This part of the report searches 8 crystals of the NiAs type for one with a minimum optical phonon frequency of 146 cm⁻¹, within 5 cm⁻¹, and the minimum optical phonon frequency of each candidate is calculated in turn with LDA in the unnamed plane-wave code. For each candidate, the mean atomic mass is already known, as shown in the table below.

| candidate | mean atomic mass (u) |
|---|---|
| PdGe | 89.5 |
| TiS | 40.0 |
| NbS | 62.5 |
| GeSn | 95.7 |
| NbSe | 85.9 |
| SiGe | 50.4 |
| AlN | 20.5 |
| NbTe | 110.3 |

Previous results for crystals of the NiAs type reveal a tendency for a higher mean atomic mass to accompany a lower minimum optical phonon frequency, and the candidates were chosen with this in mind. The first calculation was done for NbS, and the result is 159 cm⁻¹. Since the result is too high, I chose a crystal with a higher mean atomic mass next, namely NbSe (85.9 u), and it gives 142 cm⁻¹. Since this result lies within the tolerance, this crystal is the one being looked for, and the search was complete after two runs.